# Search over pressure for a given lattice parameter a in FeNi (P4/mmm)

At which pressure does the lattice parameter a of FeNi (P4/mmm) reach 2.494 Å, within 0.001 Å? This is answered with MACE-MPA-0 calculations in MACE. The accessible settings are limited to 0, 1.5, 3 and 6 GPa, and no intermediate values can be run.

Starting at 0 GPa, the result is 2.509 Å. Because pressure usually shortens the lattice parameters, a value that is too high indicates which side to search next. The choice is 1.5 GPa, giving 2.501 Å. From a linear estimate through the last two runs, the target lies near 2.8 GPa. The run at 3 GPa, the closest available, gives 2.494 Å. The target of 2.494 Å is met at 3 GPa, with 2.494 Å, after three runs.